Runs with PBE+D3(BJ) in VASP were used to locate the biaxial strain in the (0001) plane at which the volume per atom of TaWMo2Se8 (P-6m2) equals 19.99 Å³ to within 0.05 Å³. Only -2.4, -1.6, -0.8 and 0 % are available as settings for the runs.

Starting at −0.8 %, the result is 19.90 Å³. So far the value is too low. The next setting follows from the fact that stretching a crystal usually gives it more volume, which points to 0 %. Its result is 20.16 Å³. No available setting hits 19.99 Å³ within the tolerance. The target falls between −0.8 % and 0 %, and of these −0.8 % comes closest with 19.90 Å³. Linear interpolation between them puts the target at roughly −0.52 %.